The aim is to find, among 12 crystals that contain nitrogen, one with a volume per atom of 9.92 Å³ to within 0.20 Å³. I compute the volume per atom for one candidate at a time using PBEsol in VASP 6.6.1.

Each candidate's mean atomic mass is known in advance, as listed in the following table.

| candidate | mean atomic mass (u) |
|---|---|
| Hf2PbN4 (P4/mmm) | 88.6 |
| BaMg2N2 (I4/mcm) | 42.8 |
| Si2N (I4/mmm) | 23.4 |
| BiN (CsCl type) | 111.5 |
| Si3N4 (P-43m) | 20.0 |
| Si3N4 (P6_3/m) | 20.0 |
| AlN (Cmc2_1) | 20.5 |
| W3N4 (Pm-3m) | 86.8 |
| AlN (P6_3mc) | 20.5 |
| Al3Ga5N8 (Cm) | 33.9 |
| Mg2NCl (R-3m) | 24.5 |
| Ga3InN4 (Cm) | 47.5 |

For crystals that contain nitrogen, earlier results indicate that the volume per atom is mostly larger where the mean atomic mass is higher. This guides my choice.

For the first candidate, Mg2NCl, the calculation gives 13.84 Å³.

Too high. A crystal with a lower mean atomic mass comes next, namely Si3N4 (P-43m) at 20.0 u, which gives 9.89 Å³.

I therefore take this crystal as the one I was looking for, since its result meets the target within the tolerance. In total I made two runs.